Finding the biaxial strain in the (111) plane that gives GaAs (zinc blende) a chosen mean nearest-neighbour distance

The aim here is to find the biaxial strain in the (111) plane that gives GaAs (zinc blende) a mean nearest-neighbour distance of 2.4192 Å, within 0.0020 Å. All runs use PBEsol, in GPAW. Values can be obtained at -3, -1.5, 0, +1.5 and +3 %, but not in between.

The first setting is 0 %. It gives 2.4637 Å. The result so far is too high. Since stretching a crystal usually moves its atoms apart, the next setting is -3 %. It gives 2.4188 Å. This lies close enough to the target of 2.4192 Å. The search stops after two runs.